A crystal is sought among 13 crystals of space group P4/mmm whose volume per atom lies within 1.0 Å³ of 15.9 Å³. The candidates are calculated in turn with PBE, run in VASP.

The search is guided by the mean atomic mass, which is known for all candidates:

```
candidate  mean atomic mass (u)
Ca3H2C                       22
MgCd2SeS2                    65
Hf2Si3                       88
Al3Sb2P                      59
RbSnS                        79
CsHgS                       122
Sn2PbO2                      95
BaTaH5                       46
TaC2                         68
SrTlB6                       45
Al3NiSn                      52
Al2H                         18
Tb2PbF                      136
```

Among crystals of space group P4/mmm, earlier results show a common trend: the higher the mean atomic mass, the larger the volume per atom, in most cases. This trend directs the search. For Sn2PbO2, chosen first, the result is 22.4 Å³. A candidate with a lower mean atomic mass should bring the value down. The next one is TaC2, whose mean atomic mass is 68 u, and it gives 16.5 Å³. With a result this close to 15.9 Å³, this crystal is the one looked for, and the search is complete.